The task is to pick, from 10 crystals that contain caesium, one with an effective electron mass of 0.213 mₑ, allowing 0.008 mₑ either way. The effective electron mass of each candidate is calculated with PBE in FLEUR MaX-R8.1, one at a time. Before these calculations, the structures had been relaxed with another method, PBEsol. Earlier calculations already give the minimum direct gap of each candidate, as listed in the following table.

```json
[
  {"candidate": "CsPbBrCl2 (P4/mmm)", "minimum direct gap (eV)": 1.63},
  {"candidate": "CsRbBr2 (P4/mmm)", "minimum direct gap (eV)": 4.29},
  {"candidate": "CsMgCl3 (R-3m)", "minimum direct gap (eV)": 5.29},
  {"candidate": "CsCdCl3 (cubic perovskite)", "minimum direct gap (eV)": 2.44},
  {"candidate": "CsRbI2 (P4/mmm)", "minimum direct gap (eV)": 3.62},
  {"candidate": "CsGeCl3 (cubic perovskite)", "minimum direct gap (eV)": 0.65},
  {"candidate": "CsKICl (P4/mmm)", "minimum direct gap (eV)": 4.03},
  {"candidate": "CsRbF2 (P4/mmm)", "minimum direct gap (eV)": 6.16},
  {"candidate": "CsRbCl2 (P4/mmm)", "minimum direct gap (eV)": 5.10},
  {"candidate": "CsCl (rock salt)", "minimum direct gap (eV)": 5.11}
]
```

Among crystals that contain caesium, earlier results show that the effective electron mass is mostly larger when the minimum direct gap is larger. This guided which candidate we tried.

First we calculate CsRbI2, which gives 0.319 mₑ.

This is too high, so we next take a crystal with a smaller minimum direct gap: CsPbBrCl2, whose minimum direct gap is 1.63 eV. It gives 0.209 mₑ.

That matches the target of 0.213 mₑ, and so this crystal is the one sought. The search took two runs in total.